# Adjusting the biaxial strain in the (001) plane to set the in-plane stress of Zr2HfGeO8 (I-4)

The aim was to find the biaxial strain in the (001) plane that brings the in-plane stress of Zr2HfGeO8 (I-4) to 2.5 GPa, within a tolerance of 0.5 GPa, on the basis of PBEsol calculations carried out in Quantum ESPRESSO. Runs can be carried out only at -1, -0.5, +0.5 and +1 %, with no intermediate settings.

Starting at -0.5 %, we obtain -2.6 GPa. It is known that more stretching needs more tensile stress. As the value reached so far is too low, the search moves to the side this points to, where +1 % gives 4.9 GPa. The linear estimate based on the last two runs is about +0.52 %, and the closest setting that can be used, +0.5 %, gives 2.5 GPa. This agrees with the target of 2.5 GPa within the tolerance, and the search therefore ends here.